The question here is at which thickness of a film with (10-10) faces the mean nearest-neighbour distance of Zr3VRu3Si2 (P-62m) comes within 0.0010 Å of 2.5685 Å. I answered it with MACE-MPA-0 calculations in MACE. The answer has to come from runs at 5.7, 11.5, 17.2 and 22.9 Å, as I cannot run at any other setting.

A first calculation at 17.2 Å gives 2.5940 Å. Too high, but from one run alone I could not tell which way to move. A second run at 11.5 Å gives 2.5915 Å.

The last step went the right way but not far enough, so I ran 5.7 Å, further on. It gives 2.5679 Å. The result meets the target of 2.5685 Å within the tolerance, so the search ends after three runs.